To find the strain along [0001] under uniaxial stress at which ZrN (NiAs type) has a mean nearest-neighbour distance of 2.2834 Å (within 0.0005 Å), calculations were run with PBEsol using VASP 6.6.1. The settings covered by the runs are -1, -0.5, 0, +0.5 and +1 %. No other settings can be checked with this data.

The search starts at 0 %, where the result is 2.2780 Å.
The value so far is too low. Since stretching a crystal usually moves its atoms apart, the next run uses +0.5 %, which gives 2.2807 Å.
A straight line through the last two runs reaches the target at about +1.00 %. The nearest available setting is +1 %, which gives 2.2833 Å.
This meets the target of 2.2834 Å within the tolerance. The search took three runs in total.